Tuning the volume per atom of Y2AlIn2N5 (Imm2) by pressure

For Y2AlIn2N5 (Imm2), the volume per atom depends on the pressure. This search finds the pressure that gives a volume per atom of 12.70 Å³, within 0.03 Å³. The calculations are done with PBE in VASP. Calculations are restricted to the settings 0, 3, 6 and 9 GPa.

A first calculation is made at 0 GPa. It returns 12.95 Å³. The value so far is too high. Since pressure lowers the volume per atom, the next setting is taken from the side this points to. That setting is 6 GPa. It gives 12.52 Å³. The last two results define a straight line. This line meets the target at about 3.5 GPa. The next run uses the nearest setting, 3 GPa, and gives 12.72 Å³. This meets the tolerance. The workflow ends the search.